**Biaxial strain in the (001) plane and the volume per atom of ScVSi2 (Pmn2_1)**

Task: find the biaxial strain in the (001) plane at which ScVSi2 (Pmn2_1) has a volume per atom of 15.69 Å³ (tolerance 0.04 Å³). Method: PET-MAD-S 1.6, in UPET 0.3.1. Given: calculations can be carried out at -2, -1, 0, +1 and +2 % and at no intermediate or further setting.

First run, at -1 %: 15.02 Å³. The value so far is too low. Since stretching a crystal usually gives it more volume, the next setting is 0 %, on the side this indicates. It gives 15.23 Å³. The last two runs, joined by a straight line, put the target near +2.2 %. Run at +2 %, the closest available: 15.67 Å³. This is within the tolerance, and the search ends.

The following table gives every run above, in chronological order.

| strain (%) | volume per atom (Å³) |
|---|---|
| -1 | 15.02 |
| 0 | 15.23 |
| 2 | 15.67 |